Among 13 crystals that contain germanium, which one reaches a band gap of 3.96 eV, to within 0.20 eV? Candidates are calculated one by one with LDA in ABINIT. The volume per atom of each candidate is known from earlier calculations and is listed below.

| candidate | volume per atom (Å³) |
|---|---|
| WGe2 (I4/mmm) | 14.59 |
| CdGeO3 (R-3) | 10.97 |
| Mg2SiGeO6 (R3) | 8.99 |
| GeSnPb2 (P-4m2) | 33.70 |
| Li2AgGe (F-43m) | 14.12 |
| MgCdGe2O6 (R3) | 10.19 |
| CaGe2 (R-3m) | 22.55 |
| ZrGeO4 (I4_1/a) | 10.12 |
| SiGe (wurtzite) | 20.69 |
| MgGeAs2 (I-42d) | 23.92 |
| ZrGeO3 (cubic perovskite) | 13.37 |
| GeSnO4 (Cmmm) | 10.49 |
| Si2GeSnO8 (Cmmm) | 9.00 |

For crystals that contain germanium, those whose volume per atom is larger have mostly had a band gap that is smaller, according to earlier results. That guides which candidate comes next.

The calculation for CdGeO3, the first candidate, gives 1.85 eV.

Below target. The next choice is Mg2SiGeO6, with a smaller volume per atom of 8.99 Å³, giving 5.03 eV.

A straight line through the last two results puts the target at a volume per atom of about 9.66 Å³. Of those left, ZrGeO4 comes nearest (10.12 Å³). It gives 4.04 eV.

ZrGeO4 gives 4.04 eV and so meets the target of 3.96 eV. The search used three runs.